This protocol describes a search through 15 crystals of four elements for a maximum zone-centre phonon frequency without LO shift of 820 cm⁻¹, within 30 cm⁻¹. The candidates are calculated one by one with SevenNet at the SevenNet-0 level. The following table gives, for each candidate, the volume per atom as found in earlier calculations.

| candidate | structure | volume per atom (Å³) |
|---|---|---|
| LiTi2BiO6 | Pmm2 | 13.70 |
| Hf2SiGeO8 | I-4 | 10.19 |
| Mg6Te3SeS2 | Cm | 28.89 |
| ZnCuIN | R3m | 18.16 |
| Y2TaAs3O | Immm | 21.69 |
| Al5CoNi3Cu | P4mm | 12.26 |
| CoNi2RuSi8 | Cm | 13.68 |
| LaCeCd3Pb3 | P-4m2 | 28.12 |
| AlB3As2N2 | P3m1 | 11.11 |
| Hf3Co4Ni2Si6 | F222 | 13.49 |
| SiGeSn2O8 | I-4m2 | 11.51 |
| InCuPCl | P-6m2 | 23.84 |
| La4SeSO4 | P2/m | 20.42 |
| MgZr4ZnO10 | Amm2 | 14.00 |
| MgZnGeO3 | P3m1 | 13.62 |

Among crystals of four elements, a larger volume per atom mostly goes with a lower maximum zone-centre phonon frequency without LO shift, as earlier results show. We use this to choose which candidate to calculate. The first calculation, for ZnCuIN, gives 348 cm⁻¹. Too low. The next candidate should have a smaller volume per atom, so we take Hf2SiGeO8, whose volume per atom is 10.19 Å³. Result: 804 cm⁻¹. Hence this crystal is the one we set out to find, and the search ends.